A band gap of 4.1 eV, within 0.1 eV, was sought among 8 crystals of three elements by calculating one candidate at a time with PBEsol in Quantum ESPRESSO. For each candidate, the formation energy is known from previous calculations and is shown in the table below.

\begin{tabular}{lr}
\hline
candidate & formation energy (eV/atom) \\
\hline
HfSiO4 (P4/nbm) & -3.19 \\
Cd4Se3S (P3m1) & -0.57 \\
Cd3Pb5O8 (Imm2) & -0.97 \\
Y2MgSe4 (spinel) & -1.70 \\
Ru3Mo3P2 (Pm) & -0.18 \\
Al3GaP4 (Cm) & -0.53 \\
CoNiCu2 (R-3m) & 0.08 \\
Na6ZnS4 (P6\_3mc) & -1.06 \\
\hline
\end{tabular}

In the search, use was made of the tendency, seen in earlier results for crystals of three elements, of a higher formation energy to go mostly with a smaller band gap. First, Y2MgSe4 was calculated, yielding a band gap of 1.2 eV. This result is too low, so a candidate with a lower formation energy was taken next: HfSiO4, with a formation energy of -3.19 eV/atom. It gave 4.1 eV. With this, the sought crystal was found after two runs in total.